Calculations with SevenNet-l3i5+D3(BJ), run in SevenNet 0.13.0, are used here to find the strain along [001] under uniaxial stress that brings the mean nearest-neighbour distance of HfSeS (P2_1/m) to 2.5712 Å within 0.0006 Å. Here the choice is restricted: a run can be set up at -1.6, -0.8, 0, +0.8 and +1.6 %, but nowhere else.

A first calculation is made at 0 %. It returns 2.5671 Å. The result so far is too low, and physics points the way: stretching a crystal usually moves its atoms apart. Moving accordingly to +0.8 % gives 2.5699 Å. That was a move in the right direction, only too short. A run further on, at +1.6 %, yields 2.5729 Å. No available setting hits the target. Between the neighbouring settings +0.8 % and +1.6 %, the results bracket 2.5712 Å without either being close enough. Of the pair, +0.8 % comes nearest, at 2.5699 Å. Drawing a straight line between the two results suggests the target would be met at about +1.15 %.